Which of the crystals that contain arsenic has the wanted formation energy

One candidate at a time, LDA calculations in CP2K give the formation energy of 15 crystals that contain arsenic, until one reaches -0.420 eV/atom within 0.040 eV/atom.

For every candidate, the mean atomic mass is known in advance:

```
candidate     structure  mean atomic mass (u)
Ga3BAs4            P3m1                    65
Ga4Sb3As            R3m                    90
As2Se3             C2/m                    77
B8AsN7             Fmm2                    16
Al2GaSb2As         Imm2                    74
Al4SbAsP2         P-42m                    46
Al5As2P2N           R3m                    36
YVAs4            Pmn2_1                    73
AlGaBAs3             Cm                    55
Cd6SbAs3           R-3m                   102
Ca3Ag3As2P        P-62m                    69
Al2In5As5P2         R3m                    76
Ga2Sb2As3P          R3m                    80
MgPbAsP      I2_12_12_1                    84
Al4Sb3As            R3m                    69
```

Previous work on crystals that contain arsenic shows that their mean atomic masses and formation energies mostly increase together, which guides the selection.

The calculation for Al2In5As5P2, the first candidate, gives -0.278 eV/atom. This is too high, so a crystal with a lower mean atomic mass is next: Ga3BAs4, with 65 u. It gives -0.090 eV/atom. For Ga3BAs4 the value went the wrong way, although the rule of thumb suggested otherwise. The mean atomic mass alone does not decide the outcome. Since the value exceeds the target, Al4SbAsP2 follows, with a lower mean atomic mass of 46 u. It yields -0.443 eV/atom. This crystal is therefore the one sought, and the search ends after three runs.